## Adjusting the pressure to obtain a chosen effective hole mass for Zn4SiGeSn2O12 (R3)

The question addressed by these PBE calculations in VASP is at which pressure the effective hole mass of Zn4SiGeSn2O12 (R3) equals 2.577 mₑ, within a tolerance of 0.005 mₑ. Runs can be performed at 0, 2.5, 5 and 10 GPa, and at no settings in between.

Starting from 0 GPa, the first result is 2.618 mₑ. The opening run sat at one end of the available settings, and the value it produced was too high. The remaining candidates all lie on one side, so 5 GPa comes next. Its result is 2.566 mₑ.

As the target lies between the results for 0 GPa and 5 GPa, we choose 2.5 GPa, in between, and obtain 2.579 mₑ. This is within the tolerance of the target, so the search ends here.